**A target maximum zone-centre phonon frequency without LO shift among crystals of space group R-3m that contain bismuth**

This search covers 10 crystals of space group R-3m that contain bismuth. The goal is a maximum zone-centre phonon frequency without LO shift of 81.73 cm⁻¹, within 20.00 cm⁻¹. Each candidate is calculated in turn with PBEsol in VASP. Each candidate has a known mean atomic mass. These values are listed here.

| candidate | mean atomic mass (u) |
|---|---|
| PbBi | 208.09 |
| RbBiS2 | 89.64 |
| Bi4S3 | 133.16 |
| BiOF | 81.33 |
| RbBiSe2 | 113.10 |
| NaBiS2 | 74.02 |
| B6Bi | 39.12 |
| SnBi3 | 186.41 |
| RbBiTe2 | 137.41 |
| TlBiSe2 | 142.83 |

For crystals of space group R-3m that contain bismuth, earlier data link mean atomic mass and maximum zone-centre phonon frequency without LO shift in opposite directions. A higher mean atomic mass mostly comes with a lower maximum zone-centre phonon frequency without LO shift. The search follows this link.

1. For TlBiSe2, the first candidate, the maximum zone-centre phonon frequency without LO shift is 144.39 cm⁻¹.
2. The value is too high. The next crystal, SnBi3, has a higher mean atomic mass of 186.41 u. The result is 85.39 cm⁻¹.

The result is within the tolerance of the target. This crystal is the answer, found after two runs.